This report tracks a search among 15 crystals of the Cu3Au type that contain indium for a density of 3.60 g/cm³ within 0.30 g/cm³, using PET-MAD-S 1.6 in UPET 0.3.1, one candidate per run.

The candidates and their known mean atomic masses are listed below.

```
candidate,mean atomic mass (u)
InPt3,175.0
In3Cu,102.0
YIn3,108.3
InAg3,109.6
Mg3In,46.9
AlIn3,92.9
InCu3,76.4
ScIn3,97.4
InPd3,108.5
InSn3,117.7
NaIn3,91.9
LaIn3,120.8
MgIn3,92.2
Sc3In,62.4
LiIn3,87.8
```

Earlier results show that for crystals of the Cu3Au type that contain indium the mean atomic mass and the density mostly rise together: a higher mean atomic mass, a higher density. The choice follows this rule.

The first candidate is YIn3, with a density of 7.33 g/cm³. Too high. We move to a lower mean atomic mass and take InCu3 (76.4 u), which gives 9.16 g/cm³. The result for InCu3 runs against the rule of thumb, showing that mean atomic mass is not the only factor. We continue. Since the value is too high, we pick Mg3In, whose mean atomic mass is lower at 46.9 u. The result is 3.51 g/cm³. This crystal fits the target within tolerance, so the search stops here.